Which of 11 point defects in crystals that contain tin has a maximum gap near the Fermi level of 0.754 eV, within 0.090 eV? The maximum gap near the Fermi level is calculated for one candidate at a time, with LDA in SIESTA 5.4.2.

The table below shows the distance to the site's neighbours for each candidate. The values come from earlier calculations.

```json
[
  {"candidate": "Si2SnC3", "crystal structure": "P3m1", "defect": "N-doped, cell of 24 atoms", "mean distance to neighbours (Å)": 2.0409},
  {"candidate": "Sr2HfSnO6", "crystal structure": "I4/m", "defect": "Pb-doped, cell of 40 atoms", "mean distance to neighbours (Å)": 2.1309},
  {"candidate": "TiSn3Se2S6", "crystal structure": "Cm", "defect": "P-doped, cell of 24 atoms", "mean distance to neighbours (Å)": 2.5390},
  {"candidate": "CdSnP2", "crystal structure": "I-42d", "defect": "Ge-doped, cell of 40 atoms", "mean distance to neighbours (Å)": 2.3548},
  {"candidate": "Mg4GeSnO8", "crystal structure": "P3m1", "defect": "Zn-doped, cell of 28 atoms", "mean distance to neighbours (Å)": 2.1860},
  {"candidate": "ZrSn2S6", "crystal structure": "–", "defect": "5.56% P, sheet", "mean distance to neighbours (Å)": 2.6518},
  {"candidate": "Ba2ZrSnO6", "crystal structure": "P4/mmm", "defect": "8.33% N", "mean distance to neighbours (Å)": 2.0810},
  {"candidate": "TiSnO4", "crystal structure": "Cmmm", "defect": "V-doped, cell of 24 atoms", "mean distance to neighbours (Å)": 1.9299},
  {"candidate": "GeSn3O8", "crystal structure": "Immm", "defect": "Ta-doped, cell of 24 atoms", "mean distance to neighbours (Å)": 1.9834},
  {"candidate": "BaSnO3", "crystal structure": "cubic perovskite", "defect": "16.7% S", "mean distance to neighbours (Å)": 2.4618},
  {"candidate": "PtSnS4", "crystal structure": "P2/m", "defect": "6.25% As, −2.25% biaxial strain in the (001) plane", "mean distance to neighbours (Å)": 2.6317}
]
```

Among point defects in crystals that contain tin, a larger distance to the site's neighbours mostly goes with a smaller maximum gap near the Fermi level. This follows from earlier results and guides the search.

First, V-doped TiSnO4 is calculated. The result is 1.183 eV.

The value exceeds the target. N-doped Si2SnC3, whose distance to the site's neighbours is larger at 2.0409 Å, is calculated next. It gives 0.592 eV.

A straight line through the last two points suggests a distance to the site's neighbours of about 2.0105 Å. The candidate left that comes nearest is Ta-doped GeSn3O8, with 1.9834 Å. It gives 0.770 eV.

This crystal meets the target. The search took three runs.